The mean nearest-neighbour distance of AlGa2InSb4 (Cm) should come to 2.7070 Å (tolerance 0.0004 Å). The strain along [100] under uniaxial stress is varied, and each setting is calculated with MACE-MPA-0 in MACE 0.3.16. We can set up runs at 0, +0.5, +1 and +1.5 % and at no other setting.

First run at +0.5 %: 2.7041 Å. Stretching a crystal usually moves its atoms apart. With the value too low, that points to +1 % as the next setting. Result: 2.7069 Å. This meets the target of 2.7070 Å. Search ends.